Which of 9 point defects in crystals that contain aluminium has a substitution energy of 0.4 eV, within 0.1 eV? We calculate the substitution energy for one candidate at a time, with PBE in VASP.

The table below shows the distance to the site's neighbours for each candidate, taken from earlier calculations.

| candidate | crystal structure | defect | mean distance to neighbours (Å) |
|---|---|---|---|
| Al3In3Sb4P2 | P3m1 | Se-doped, cell of 36 atoms | 2.81 |
| AlInSbP | R3m | Se-doped, cell of 28 atoms | 2.69 |
| AlNiCu | P3m1 | Zn-doped, cell of 27 atoms | 2.64 |
| Al2AsP | P-4m2 | Ga-doped, cell of 32 atoms | 2.44 |
| Li2Al3AgO6 | C2/m | Ga-doped, cell of 36 atoms | 2.02 |
| Al2SbAs | P-4m2 | Te-doped, cell of 32 atoms | 2.78 |
| AlGa2N3 | R3 | Ge-doped, cell of 48 atoms | 1.93 |
| Ti3Al2Mo3C4 | P3m1 | W-doped, cell of 48 atoms | 2.11 |
| SrAl2Si2 | P-3m1 | Ga-doped, cell of 30 atoms | 2.56 |

The choice follows a trend from earlier results for point defects in crystals that contain aluminium: a larger distance to the site's neighbours mostly comes with a lower substitution energy. Candidate one is Se-doped Al3In3Sb4P2. The calculation gives -0.1 eV. Below the target. Next comes Zn-doped AlNiCu, with a smaller distance to the site's neighbours of 2.64 Å. It gives 0.1 eV. Fit a straight line to the last two results. The target sits at a distance to the site's neighbours of about 2.39 Å. Ga-doped Al2AsP, with 2.44 Å, is the best match left and yields 0.4 eV. That matches the target of 0.4 eV, and we stop here after three runs.